Looking through gallium-doped crystals that contain carbon for a given change in volume per atom

Of 13 gallium-doped crystals that contain carbon, I want the one whose change in volume per atom is 2.21 %, within 0.10 %. Calculations with r2SCAN in the unnamed code are done for one candidate at a time.

The following table shows the distance to the site's neighbours of the candidates, as obtained in earlier calculations.

```
candidate  crystal structure                      defect  mean distance to neighbours (Å)
CaZnC2O6                 R-3  Ga-doped, cell of 40 atoms                           1.8092
Si6GeC                   R3m  Ga-doped, cell of 32 atoms                           2.2983
Si2GeSnC2              I-4m2  Ga-doped, cell of 30 atoms                           2.3024
Al6C3N2                 R-3m  Ga-doped, cell of 44 atoms                           1.9333
WSiC2                   P3m1  Ga-doped, cell of 48 atoms                           2.0289
Si2Ge2SnC                 Cm  Ga-doped, cell of 36 atoms                           2.3459
Si8GeC7                   Pm  Ga-doped, cell of 32 atoms                           2.0558
SiGe6C                  P3m1  Ga-doped, cell of 32 atoms                           2.3777
C                   P6_3/mmc  Ga-doped, cell of 72 atoms                           1.7967
CsCSN                   Pnma  Ga-doped, cell of 32 atoms                           1.7776
GeC                     Imm2  Ga-doped, cell of 30 atoms                           2.0011
B13C2                   R-3m  Ga-doped, cell of 60 atoms                           2.0731
TiV3Al2C2               P3m1  Ga-doped, cell of 32 atoms                           2.8208
```

Among gallium-doped crystals that contain carbon, the distance to the site's neighbours and the change in volume per atom have mostly moved in opposite directions in earlier results: where the distance to the site's neighbours is larger, the change in volume per atom is usually smaller. The search uses this as a guide.

The calculation for Ga-doped GeC, the first candidate, gives -0.05 %. Since the value is too low, a smaller distance to the site's neighbours is needed. Ga-doped CsCSN has 1.7776 Å and gives 2.24 %. The search is complete after two runs, since this crystal is the one that was looked for.